I search for the biaxial strain in the (001) plane at which the volume per atom of Cu (fcc) comes to 11.470 Å³, accepting a deviation of 0.010 Å³. Each run is an r2SCAN calculation in the unnamed plane-wave code. For the calculations, I am limited to -1.6, -0.8, 0, +0.8 and +1.6 %.

Starting at -0.8 %, I get 11.381 Å³. With the value too low, I use the fact that stretching a crystal usually gives it more volume and pick 0 % next. This gives 11.430 Å³. I draw a straight line through the last two results. It meets the target near +0.65 %, so I run at +0.8 %, the closest setting, and get 11.472 Å³. That is within tolerance: +0.8 % gives 11.472 Å³. I made three runs to get here.